The question is which of 13 crystals that contain tantalum has a formation energy of -1.278 eV/atom within 0.100 eV/atom. To answer it, we calculate the formation energy with PBEsol in SIESTA 5.4.2, taking the candidates one by one.

The table below lists the mean atomic mass of every candidate, which is known in advance.

<table>
<tr><th>candidate</th><th>mean atomic mass (u)</th></tr>
<tr><td>TaAlO4 (I4_1/a)</td><td>45.32</td></tr>
<tr><td>TaNbN (P4/nmm)</td><td>95.95</td></tr>
<tr><td>ScTaN2 (P6_3/mmc)</td><td>63.48</td></tr>
<tr><td>NaLiTa2O6 (R32)</td><td>48.78</td></tr>
<tr><td>HfTa5C6 (P-3m1)</td><td>96.28</td></tr>
<tr><td>TaNb2C3 (Cmmm)</td><td>67.13</td></tr>
<tr><td>TiTaAl2 (I4/mmm)</td><td>70.70</td></tr>
<tr><td>Ta3Cu4 (I4/mmm)</td><td>113.86</td></tr>
<tr><td>TaMoSi2 (R-3m)</td><td>83.27</td></tr>
<tr><td>Ta2Nb3CN4 (I4/mmm)</td><td>70.87</td></tr>
<tr><td>TaAu3Te2Se2 (Cmm2)</td><td>148.13</td></tr>
<tr><td>LiTaO2 (P6_3/mmc)</td><td>54.97</td></tr>
<tr><td>TaAgO3 (cubic perovskite)</td><td>67.36</td></tr>
</table>

Within crystals that contain tantalum, earlier results show that a higher formation energy is mostly found together with a higher mean atomic mass, and we let this guide the choice. For the first candidate, TaNbN, the formation energy comes to -0.976 eV/atom. This is too high, so a crystal with a lower mean atomic mass is chosen next: TaMoSi2, with a mean atomic mass of 83.27 u. It gives 0.070 eV/atom. Contrary to the rule of thumb, TaMoSi2 took us further from the target, which shows that the mean atomic mass does not decide everything. The search goes on. Since the result is too high, NaLiTa2O6 comes next. Its mean atomic mass of 48.78 u is lower. The calculation gives -2.897 eV/atom. If we draw a straight line through the last two results, the target falls at a mean atomic mass of roughly 67.60 u. The closest remaining candidate is TaAgO3, at 67.36 u, which yields -2.175 eV/atom. To raise the result, a candidate with a higher mean atomic mass is selected: Ta2Nb3CN4 (70.87 u), giving -1.217 eV/atom. Since this is within the tolerance of the target, this crystal is the one we were looking for.